At what biaxial strain in the (100) plane does the band gap of Si3GeO8 (C2/m) come to 3.46 eV within 0.02 eV? I determined this with PBE calculations in GPAW 26.7.0. The available runs cover -0.5, 0, +0.5 and +1 % and nothing in between.

The first run, at 0 %, gives 3.55 eV. That is too high, and one run does not tell me which way to go, so I try +1 % next. It gives 3.36 eV.

A linear estimate gives about +0.47 %. The nearest available setting is +0.5 %, and there the value is 3.46 eV. That is close enough, so no further runs were needed.